## How we picked a crystal by its formation energy from crystals that contain zirconium

We had 11 crystals that contain zirconium and wanted one with a formation energy of -1.81 eV/atom, give or take 0.08 eV/atom. Each candidate took its own PBE calculation in CP2K, one after the other. We already had the mean atomic mass for each candidate, as the table below shows.

| candidate | structure | mean atomic mass (u) |
|---|---|---|
| ZrWN2O2 | Pc | 55.8 |
| Zr2TiSi | Heusler | 64.6 |
| KLiZrN2 | P-4m2 | 33.1 |
| CaZrS3 | Pnma | 45.5 |
| Zr3Ti3V2C4N4 | P2/m | 39.0 |
| Zr2SiGe | Pmmm | 70.8 |
| Zr3Mo3Bi2 | R32 | 122.4 |
| ZrTiGe2Se8 | Immm | 76.3 |
| ZrHfTi6O16 | P1 | 33.9 |
| Zr2AgSbO6 | P4/mmm | 50.8 |
| Ca4Zr4S7O5 | P1 | 41.5 |

Earlier work on crystals that contain zirconium had shown that a higher mean atomic mass mostly meant a higher formation energy, so we chose accordingly.

We started with Zr2AgSbO6, which gave -2.07 eV/atom. With the result below the target, we chose ZrWN2O2, which had a higher mean atomic mass at 55.8 u, and got -1.75 eV/atom. So this crystal was the one, and the search ended.